The goal is the biaxial strain in the (010) plane that brings the band gap of MgZnSeS (Pmm2) to 2.855 eV, within 0.010 eV. We calculate with HSE06@PBE in GPAW. All structures use geometries that PBEsol relaxed beforehand. The data set contains runs at 0, +0.8, +1.6 and +2.4 % only.

A first run at 0 % returns 3.099 eV. A value that is too high at the outermost setting leaves only one direction open. The search therefore tries +1.6 % next and obtains 2.973 eV.

The last two runs, joined by a straight line, point to about +3.10 %. The closest available setting, +2.4 %, gives 2.854 eV. That matches the target of 2.855 eV within the tolerance, and the search ends after three runs.